Out of 8 crystals of space group Pmmm that contain copper, I looked for one with a net spin moment per atom of 1.116 μB, within 0.020 μB. Each candidate was calculated in turn using PBEsol in Quantum ESPRESSO 7.5. Values of the density of states near the Fermi level from earlier calculations are available for all the candidates and are listed in the table.

| candidate | DOS within 0.2 eV of the Fermi level (states/eV per atom) |
|---|---|
| Mn2AlCu | 0.80 |
| MnNi5CuPt | 1.32 |
| FeCoCuPd | 0.81 |
| Co2CuPt | 1.07 |
| CoCu2Pt | 1.08 |
| CoNiCuPt | 1.37 |
| Co3Cu2Ru | 1.05 |
| MnCoNi5Cu | 1.06 |

Earlier results for crystals of space group Pmmm that contain copper show that those with a higher density of states near the Fermi level mostly have a smaller net spin moment per atom, and this was used to guide the choice of candidates.

First, CoNiCuPt was calculated, and the result is 0.723 μB. The value is below the target, so the next candidate has a lower density of states near the Fermi level. This is Co3Cu2Ru (1.05 states/eV per atom), which gives 0.909 μB. As this is too low, a crystal with a lower density of states near the Fermi level was needed, and FeCoCuPd, at 0.81 states/eV per atom, gives 1.246 μB. The closest result obtained was 1.246 μB, for FeCoCuPd. According to the trend in the results and the guiding rule, a density of states near the Fermi level between 0.81 states/eV per atom and 1.05 states/eV per atom would be needed, but no candidate left to try had a value in that range, and so the search was brought to an end at this point.